## Mg3Zn2Cd3S8 (C2/m): finding the pressure that gives the wanted lattice parameter b

To find the pressure at which the lattice parameter b of Mg3Zn2Cd3S8 (C2/m) comes to 3.6585 Å (within 0.0040 Å), I ran vdW-DF-cx calculations in SIESTA. Runs were only possible at 0, 1.5, 3, 4.5 and 6 GPa, so the answer is limited to those points.

The first run, at 6 GPa, gives 3.6438 Å. Given that pressure usually shortens the lattice parameters and that the result is too low, 4.5 GPa is next. That run returned 3.6603 Å. That is within tolerance of the target, so the search stops here. To hit 3.6585 Å exactly, interpolation between runs suggests about 4.66 GPa.